The target is a strain normal to the plane of 0.48 % ± 0.10 % for SrSnO3 (Imma). The biaxial strain in the (001) plane is varied and each setting is evaluated with PBE in VASP 6.6.1. Calculations are available only at the following settings: -1.5, -0.75, +0.75 and +1.5 %.

An initial run at +0.75 % gives -0.49 %. It is known that a crystal that is stretched in a plane usually gets thinner across it. As the value so far is too low, the search moves to -0.75 %, which gives 0.49 %. This meets the target of 0.48 % within tolerance, and the search stops. The interpolated setting for exactly 0.48 % is about -0.735 %.